Calculations with LDA in Quantum ESPRESSO 7.5 are used to answer one question: at which share of H replaced by I does LiH (rock salt) reach a maximum zone-centre vibration frequency of 214 cm⁻¹, within 40 cm⁻¹? The available settings are limited to 0, 25, 75 and 100 %. Other settings cannot be computed.

At 75 %, the starting point, the value comes out as 344 cm⁻¹. We are above the target so far. To learn which way to go, we calculate at 0 % as well, which gives 1048 cm⁻¹. From the last two points, a straight line predicts the target at roughly 89 %. At 100 %, the nearest available setting, we get 188 cm⁻¹. At 100 % we obtain 188 cm⁻¹, and the target is met. In total the search took three runs.

The runs described so far are gathered below. Each row is one run, listed in the order in which it was made.

```
share replaced (%)  max. vibration at Γ (cm⁻¹)
75                                         344
0                                         1048
100                                        188
```